The task is to find the biaxial strain in the (001) plane at which the volume per atom of HfWO5 (Pm) reaches 13.84 Å³, within 0.04 Å³. Each run is a PBEsol calculation in VASP. The workflow accepts -2, -1, 0, +1 and +2 % as settings and no others.

The first run, at −2 %, gives 13.19 Å³.
The current value is too low. Since stretching a crystal usually gives it more volume, the next run uses 0 %, which gives 13.61 Å³.
Drawing a straight line through the last two results puts the target near +1.1 %. The next run uses +1 % and gives 13.83 Å³.
The target is met at +1 %, with 13.83 Å³. This took three runs.